Finding a crystal with a set band gap among crystals of space group Pm that contain oxygen

Here the question was which of 10 crystals of space group Pm that contain oxygen reaches a band gap of 3.217 eV, to within 0.200 eV. The candidates were done one after another with rSCAN in VASP 6.6.1. Before these calculations, the structures were relaxed with PBE, which is a different method from the one used for the values here. Before starting, we already had the mean atomic mass for all candidates, given in the following table.

```
candidate   mean atomic mass (u)
Li8Ge2SO7                   19.2
Ta3Nb3S4O4                  72.4
YAl3O6                      26.6
Al3InO6                     29.2
Si2GeSnO8                   31.3
Nb3S2O2                     53.5
Ta3S2O2                     91.3
Al3BiO6                     38.6
ScAl3O6                     22.2
Al3GaO6                     24.7
```

Earlier results for crystals of space group Pm that contain oxygen show that those with a higher mean atomic mass mostly have a smaller band gap. That gives a sensible way to choose which candidate to try.

The first candidate is Nb3S2O2, and its band gap comes out at 0.000 eV. Too low, so the next choice is a crystal whose mean atomic mass is lower. That is Li8Ge2SO7, at 19.2 u, and it comes out at 3.343 eV. This crystal is the answer, since its result is within the tolerance of the target.